Which of the 11 crystals of space group P-4m2 has a minimum optical phonon frequency of 122.4 cm⁻¹, within 3.0 cm⁻¹? We calculate the minimum optical phonon frequency of one candidate after another with PET-OMat-S in UPET 0.3.1. Each candidate has already had its bulk modulus calculated, and these earlier results are summarised below.

| candidate | bulk modulus (GPa) |
|---|---|
| Sc3Ta3Cd2 | 93.97 |
| Hf2CoPd3Si4 | 165.85 |
| KLiHfN2 | 58.76 |
| AlInB2N4 | 224.34 |
| HfTaC2 | 187.32 |
| Na2FeCoAs2 | 44.44 |
| Zn3CdO4 | 117.73 |
| La2FeRuSi2 | 59.66 |
| In6Sb5As | 40.01 |
| Al3Sb2As | 53.93 |
| MgHgS2 | 52.27 |

To decide which candidate to try, we rely on earlier results for crystals of space group P-4m2, in which those with a higher bulk modulus mostly also have a higher minimum optical phonon frequency. The first candidate is Zn3CdO4, whose minimum optical phonon frequency comes out at 66.2 cm⁻¹. Since the result is below the target, we turn to a crystal with a higher bulk modulus, namely AlInB2N4 (224.34 GPa). It gives 132.0 cm⁻¹. A linear estimate based on the last two results gives a bulk modulus of about 208.79 GPa, and HfTaC2, with 187.32 GPa, is closest among the remaining candidates. Its result is 121.4 cm⁻¹. We have therefore found the crystal in question and can stop here.